Control of the minimum direct gap of BaSe (rock salt) through the thickness of a film with (001) faces

The aim was a minimum direct gap of 1.95 eV for BaSe (rock salt), within 0.01 eV, by varying the thickness of a film with (001) faces. Calculations used TPSS in VASP. Structural relaxation had been done with PBEsol before these calculations. Only 6.6, 9.9, 13.1 and 16.4 Å are available as settings for the runs.

Starting at 13.1 Å, we obtain 1.91 eV. Too low. The next run, at 9.9 Å, shows which way to go: it gives 1.96 eV. With 1.96 eV at 9.9 Å, the target is met after two runs.